Density of Mn2As (P4/nmm) as a function of strain along [110] under uniaxial stress

To find the strain along [110] under uniaxial stress that gives Mn2As (P4/nmm) a density of 7.872 g/cm³ (within 0.010 g/cm³), we ran a series of PBEsol calculations in VASP. Only the settings -2.4, -1.2, 0, +1.2 and +2.4 % can be used here, so any value in between has to be judged from these runs.

A first calculation at 0 % returns 7.811 g/cm³. At this point the result is too low. It is known that stretching a crystal usually lowers its density. Following that, the next run uses -2.4 %, and the value there is 7.928 g/cm³. A linear estimate from the last two runs puts the target near -1.3 %. We run at -1.2 %, the closest available setting, and get 7.868 g/cm³. That result is close enough to the target, and the search ends.